# Finding the biaxial strain in the (001) plane that gives In2Ge2O7 (C2/m) the wanted minimum direct gap

The question for In2Ge2O7 (C2/m) is which biaxial strain in the (001) plane puts its minimum direct gap at 3.800 eV, allowing 0.007 eV either way. We find out with HSE06 calculations in VASP. Before these calculations, the structures were relaxed with a different method, r2SCAN. Calculations were possible only at 0, +0.5, +1 and +1.5 %.

At 0 %, the first calculation gives 3.892 eV.

Because the starting setting was already at the edge of the range, a result that is too high leaves the search with only one direction to move in. Trying +1 % next gives 3.799 eV.

The result is within the tolerance, so the search is complete after two runs in total.

To hit 3.800 eV exactly, interpolation between the runs suggests about +0.989 %.